Target: an ionisation energy of 5.9 eV, within 0.1 eV. Candidates: 12 films with (001) faces. Method: r2SCAN in the unnamed code, one candidate per run.

The table lists the mean nearest-neighbour distance of every candidate, taken from earlier calculations.

```
candidate       crystal structure    film  mean nearest-neighbour distance (Å)
MgTe(001)               rock salt  11.9 Å                                2.874
Ca2PN3(001)                  Cmce   5.6 Å                                1.857
PbSe(001)               rock salt  15.6 Å                                2.951
GaInO3(001)                  C2/m  17.7 Å                                1.892
MoPbO4(001)                I4_1/a   6.0 Å                                1.886
Mg3Zn2O5(001)                Immm  22.7 Å                                2.079
ZnSb(001)                    Pbca  12.1 Å                                2.599
Ba2CuP2O8(001)               C2/m  13.2 Å                                1.734
TaGaO4(001)                  P2/c   9.9 Å                                1.891
CO2(001)                 P4_12_12   9.9 Å                                1.330
NbGaO4(001)                  P2/c   4.9 Å                                1.855
LaAs2(001)                 P2_1/c  20.3 Å                                2.668
```

Earlier results for films with (001) faces show that those with a larger mean nearest-neighbour distance mostly have a lower ionisation energy. This guides the choice of candidates.

1. For MoPbO4(001), the first candidate, the ionisation energy is 7.4 eV.
2. Too high. A crystal with a larger mean nearest-neighbour distance is chosen, ZnSb(001) (2.599 Å), and gives 4.7 eV.
3. The result falls short of the target. Next comes Mg3Zn2O5(001), whose mean nearest-neighbour distance is smaller at 2.079 Å. Result: 5.9 eV.

With this result inside the tolerance, the crystal is identified and the search is complete after three runs.